Here's the question: at which strain along [100] under uniaxial stress does the volume per atom of Sc5AlN6 (C2/m) reach 11.152 Å³, to within 0.006 Å³? We answer it with PBE calculations in VASP. Our options for the calculation are -1, -0.5, 0, +0.5 and +1 %. Any answer has to be one of these.

Starting with 0 %, the result is 11.089 Å³. With the value too low, and given that stretching a crystal usually gives it more volume, the next setting to try is +1 %. It gives 11.153 Å³. That is within the tolerance, so we stop.